The question is which of 12 crystals that contain selenium reaches a minimum direct gap of 2.13 eV, to within 0.08 eV. Each candidate is calculated in turn using HSE06@PBE in GPAW 26.7.0. Before these calculations, the structures were relaxed with a different method, PBEsol.

For every candidate, the mean atomic mass is known beforehand, as shown below.

| candidate | structure | mean atomic mass (u) |
|---|---|---|
| Zn2TeSe | P2 | 84 |
| Zn2CdSe3 | I-4m2 | 80 |
| Cd4Pb4SeS7 | Cm | 99 |
| CsK3Se6 | Cm | 72 |
| Be3CdSe3S | R3m | 51 |
| TeSe | C2 | 103 |
| ZrHf3Se8 | P-4m2 | 105 |
| Zn2SeS | Cm | 60 |
| SrLi4Se2I2 | P4/mmm | 59 |
| MgZnSe2 | P-4m2 | 62 |
| YAlSe3 | R32 | 71 |
| CsAlSe2 | Fd-3m | 79 |

For crystals that contain selenium, earlier results show that a higher mean atomic mass mostly goes with a smaller minimum direct gap, and the choice of candidates followed this trend.

Starting with SrLi4Se2I2, the calculated minimum direct gap is 3.09 eV. Since the value is too high, the next candidate is CsAlSe2, with a higher mean atomic mass of 79 u. Its result is 1.49 eV. The last two results give a linear estimate of about 71 u for the mean atomic mass. Among the candidates left, YAlSe3 is closest with 71 u, and its result is 2.11 eV. The result matches the target of 2.13 eV within the tolerance, so this crystal is the one sought.